The density of TiO2 (rutile) is to be brought to 5.0 g/cm³, within 0.1 g/cm³, by adjusting the share of Ti replaced by Sn. Each setting is calculated with PBEsol using the unnamed code. Calculations are available only at the following settings: 0, 25, 50, 75 and 100 %.

The first setting tried is 0 %, and the value there is 4.3 g/cm³.

With the first value too low at an end of the available range, all remaining settings lie on one side of it. Next comes 50 %, at which the result is 5.7 g/cm³.

A straight line through the last two runs reaches the target at about 25 %. The nearest available setting is 25 %, which gives 5.0 g/cm³.

That is close enough to 5.0 g/cm³, and no further runs are made. In total three runs were needed.